For Mo4Te6SeS (Pm), the strain along [010] under uniaxial stress yielding a transverse strain of -0.10 % to within 0.02 % is sought. r2SCAN+D3(BJ) calculations with VASP are used for this purpose. No settings other than -1, -0.5, +0.5 and +1 % were available for the calculations.

At +1 %, a value of -0.21 % is obtained. The value obtained so far was too low. Since a crystal that is stretched in one direction usually shrinks across it, the search was moved to +0.5 %, where -0.10 % was obtained. The result falls within the tolerance, and the search was terminated at this point.